Screening crystals that contain sodium for a specified band gap

Sought: one of 14 crystals that contain sodium with a band gap of 5.717 eV, within 0.300 eV. Candidates are calculated one at a time with G0W0@PBE in VASP. The crystal structures had been relaxed with PBEsol before these calculations.

The following table gives the known mean atomic mass of each candidate.

```
candidate  structure  mean atomic mass (u)
NaZnP         P4/nmm                  39.8
NaTlO         P6_3mc                  81.1
Na4HgP2         R-3m                  50.6
NaCoO2          R-3m                  28.5
NaLi2CuO2       I4mm                  22.1
KNaMgF4         I4mm                  23.2
Na3As          Fm-3m                  36.0
NaLiN2O6         R-3                  15.4
Na2PtH6        Fm-3m                  27.5
NaInS2          R-3m                  50.5
NaLiCl2       P4/mmm                  25.2
Na2YSe2F        Cmmm                  52.0
Na3P        P6_3/mmc                  25.0
NaBrF2          R-3m                  35.2
```

Earlier results for crystals that contain sodium show that a higher mean atomic mass mostly goes with a smaller band gap. This guides the choice of candidates.

Starting with NaLiCl2 gives a band gap of 8.304 eV. This is too high, so the next candidate has a higher mean atomic mass: NaZnP, with 39.8 u. It gives 1.656 eV. Following a linear estimate, the target should lie at a mean atomic mass of about 30.9 u. No remaining crystal is closer to this than NaCoO2, at 28.5 u. Its result is 1.935 eV. The value falls short of the target, so the next candidate has a lower mean atomic mass. Na2PtH6, at 27.5 u, gives 5.684 eV. This meets the target within the tolerance, so the search ends here with this crystal.